This page tracks a search for the biaxial strain in the (001) plane that brings the density of Al3BN4 (P-43m) to 3.22 g/cm³ within 0.01 g/cm³, with each run done in VASP at the PBEsol level. Only the settings 0, +1.2, +2.4 and +3.6 % are available for runs, so the search is limited to these.

At 0 %, the first calculation yields 3.32 g/cm³. Our current value is too high. Physics points the way here: stretching a crystal usually lowers its density. Following that, we moved to +2.4 % and obtained 3.25 g/cm³. A straight line through the last two runs reaches the target at about +3.4 %. The nearest available setting is +3.6 %, and it gives 3.22 g/cm³. This lies within the tolerance of the target, so the search ends here, after three runs.